# Search over biaxial strain in the (010) plane for a chosen mean nearest-neighbour distance in InBr (Cmcm)

Runs with PET-OMAD-S+D3(BJ) in UPET are used to find the biaxial strain in the (010) plane at which InBr (Cmcm) has a mean nearest-neighbour distance of 3.033 Å, to within 0.004 Å. Calculations are available only at the following settings: -4.5, -3, -1.5 and 0 %.

The first setting tried is -3 %, and the value there is 3.003 Å.

Too low so far. To find out which way to move, a second run is made at -4.5 %, and it yields 3.034 Å. The result agrees with the target of 3.033 Å within the tolerance, so the search stops here.